Task: find the biaxial strain in the (10-10) plane at which Zr2Nb4C3N3 (P3m1) has a density of 7.66 g/cm³ (tolerance 0.02 g/cm³). Method: SevenNet-0, in SevenNet. Given: calculations can be carried out at -2.4, -1.2, 0, +1.2 and +2.4 % and at no intermediate or further setting.

First run, at +2.4 %: 7.34 g/cm³.

It is known that stretching a crystal usually lowers its density. With the value too low, the search moves to 0 %, which gives 7.51 g/cm³.

The last two runs, joined by a straight line, put the target near -2.1 %. Run at -2.4 %, the closest available: 7.67 g/cm³.

The result lies within the tolerance around the target 7.66 g/cm³. The search stops after three runs.